Finding the strain along [001] under uniaxial stress at which Pt3IrSi4 (Pm) reaches a set volume per atom

Target: a volume per atom of 14.929 Å³ for Pt3IrSi4 (Pm), with a tolerance of 0.008 Å³. The setting to vary is the strain along [001] under uniaxial stress, and the calculations use PBE in CP2K. Only the settings -3, -2, -1 and 0 % are available, so the search is limited to these values.

At 0 %, the first result is 15.084 Å³. Our value is too high, and stretching a crystal usually gives it more volume. The search therefore moves to −1 %, where we get 15.029 Å³.

Following a straight line through the two latest results, the target should lie near −2.8 %. The run at −3 %, the nearest setting, gives 14.924 Å³. That is within the tolerance, and the search ends after three runs.